**Finding a crystal with a given volume per atom among crystals of three elements**

Using PBE in VASP 6.6.1, I calculate the volume per atom of 15 crystals of three elements one at a time until one reaches 17.892 Å³ within 1.000 Å³. Below, each candidate is listed with its mean atomic mass, which I already have.

```
candidate   structure  mean atomic mass (u)
AlFeCo2       Heusler                 50.17
RbIO3             R3m                 52.07
Cu3Au3Sn2          Pm                127.37
GaFeF5           Immm                 31.51
Fe3NiP4            Cm                 43.77
Al2FeCu3         Pnma                 50.07
Al2BN3         P6_3mc                 17.80
Sc10CrBi5        I422                 96.65
ZnGeS2           R-3m                 50.53
VIrO4         P-42_1m                 51.19
LuTlTe2          R-3m                158.64
LiGa2Pd       Heusler                 63.20
Ta3SbS10         P4mm                 70.37
GaBP2      I2_12_12_1                 35.62
Tm3Al10Co        Pmmm                 59.68
```

I choose the next candidate using a trend seen earlier for crystals of three elements: where the mean atomic mass is higher, the volume per atom is mostly larger as well. First I calculate Fe3NiP4 and get 11.302 Å³. Since this falls short, the next candidate should have a higher mean atomic mass. I choose Ta3SbS10, at 70.37 u, and get 38.703 Å³. A straight line through the last two results puts the target at a mean atomic mass of about 50.17 u. Of the candidates left, AlFeCo2 comes nearest, with 50.17 u, and it gives 11.554 Å³. The straight line through the last two results crosses the target at a mean atomic mass near 54.89 u. The nearest candidate still open is RbIO3, with 52.07 u, and its result is 19.851 Å³. Too high, so I move to a lower mean atomic mass and pick ZnGeS2 (50.53 u). The result is 18.414 Å³. ZnGeS2 meets the target with 18.414 Å³, after five runs.